This section locates, by r2SCAN calculations in the unnamed plane-wave code, the biaxial strain in the (111) plane for which the volume per atom of K2NaAlF6 (Fm-3m) equals 13.13 Å³ within 0.03 Å³. Calculations are available only at -2, -1, 0, +1 and +2 %.

At 0 %, the first calculation yields 13.21 Å³.
It is known that stretching a crystal usually gives it more volume. As the result was too high, the search moved to -2 % and obtained 12.88 Å³.
The target falls between the values at -2 % and 0 %. A run at the intermediate setting -1 % gives 13.04 Å³.
Although 13.13 Å³ falls between the results for the adjacent settings -1 % and 0 %, neither lies within the tolerance. The closest result is 13.21 Å³, from 0 %. A linear estimate between the two places the target at about -0.5 %.